Of 10 crystals that contain silver, which reaches a minimum optical phonon frequency of 45 cm⁻¹, within 3 cm⁻¹? Calculations with AM05 in VASP 6.6.1 answer this, one candidate at a time. For each candidate, the mean nearest-neighbour distance from earlier calculations is:

| candidate | mean nearest-neighbour distance (Å) |
|---|---|
| MgAgSb (half-Heusler) | 2.80 |
| AlAgTe2 (P3m1) | 2.73 |
| AgAu (P4/mmm) | 2.85 |
| AlAgS2 (P3m1) | 2.40 |
| CuAgCl2 (R3m) | 2.35 |
| LiAgF2 (P6_3/mmc) | 2.14 |
| CuAg (Pmmn) | 2.64 |
| LaAg2 (P6/mmm) | 2.94 |
| AgGaS2 (I-42d) | 2.35 |
| LiAgF2 (P3m1) | 1.93 |

The choice is guided by earlier results for crystals that contain silver: a larger mean nearest-neighbour distance usually comes with a higher minimum optical phonon frequency.

1. Starting with CuAgCl2 gives a minimum optical phonon frequency of 21 cm⁻¹.
2. The result lies below the target, so CuAg is tried next, as its mean nearest-neighbour distance is larger (2.64 Å). It gives 77 cm⁻¹.
3. Drawing a straight line through the two most recent results points to a mean nearest-neighbour distance of roughly 2.47 Å. Among the candidates left, AlAgS2 lies closest, at 2.40 Å, and its calculation returned 41 cm⁻¹.

The search ended without a match. From the results and the search rule, the wanted crystal should have a mean nearest-neighbour distance between 2.40 Å and 2.64 Å, but no untried candidate falls in that range. The closest result was that of AlAgS2, at 41 cm⁻¹.